Which biaxial strain in the (110) plane brings the volume per atom of LaCo2P2 (I4/mmm) to 16.18 Å³, give or take 0.03 Å³? The answer comes from SevenNet-l3i5 calculations in SevenNet. No values are stored for settings other than 0, +1, +2 and +3 %.

First, at 0 %: 16.01 Å³. It is known that stretching a crystal usually gives it more volume. With the current value too low, the next setting is +1 %, and it gives 16.17 Å³. This is within the tolerance, so the search ends here.